The question is at which biaxial strain in the (001) plane the strain normal to the plane of CaMgSi2O6 (C2/c) reaches 0.9 %, to within 0.1 %. Calculations with LAMMPS at the rigid-ion Morse level are used to answer it. Calculations are, however, available only at -2, -1, +1 and +2 %, so the answer must be drawn from these settings alone.

At +2 %, the calculation yields −0.8 %. It is known that a crystal that is stretched in a plane usually gets thinner across it. As the result obtained so far is too low, the search moves accordingly to +1 %, where the value is −0.4 %. A linear estimate from the last two points places the target near −2.2 %, so the next run is at −2 %, the closest setting available. It gives 0.9 %. This agrees with the target of 0.9 % to within the tolerance, and the search ends after three runs.